Using PBE in CP2K 2026.2, candidates among 9 crystals of space group I4/mmm are calculated one by one until one has a volume per atom within 0.2 Å³ of 19.5 Å³. Known in advance is the mean atomic mass of every candidate:

| candidate | mean atomic mass (u) |
|---|---|
| Ga4Pt | 95 |
| Sn5Te4S | 114 |
| Li3In | 34 |
| Sc2SO2 | 31 |
| LaNi2As2 | 81 |
| YRh2Si2 | 70 |
| Ti2NbCN2 | 38 |
| HfAl3 | 65 |
| Sr2HfO4 | 60 |

For crystals of space group I4/mmm, earlier results suggest that a higher mean atomic mass mostly comes with a larger volume per atom. The candidates are picked with this in mind. The first candidate is Sc2SO2, with a volume per atom of 14.3 Å³. Since the value is too low, the search moves to a higher mean atomic mass. The choice is Sr2HfO4 (60 u), which gives 15.5 Å³. Below the target: a higher mean atomic mass is needed, and LaNi2As2, at 81 u, gives 17.8 Å³. Drawing a straight line through the last two results gives a mean atomic mass of about 97 u for the target. Next, then, is Ga4Pt (95 u), with 19.4 Å³. Match found. The search is complete after four runs.